This section determines the biaxial strain in the (0001) plane at which TaMoSeS3 (P3m1) attains a mean nearest-neighbour distance of 2.461 Å, within 0.001 Å, using PBE+D3(BJ) calculations carried out in VASP. Calculations are available at 0, +1, +2 and +3 % and at no other settings.

We begin at 0 %, where the calculation yields 2.454 Å.
It is known that stretching a crystal usually moves its atoms apart. Given a value that is too low, the search turns to +2 %, where the result is 2.469 Å.
The linear estimate from the last two runs is about +0.9 %, and the nearest available setting, +1 %, yields 2.461 Å.
Since this falls within the tolerance, the search is complete.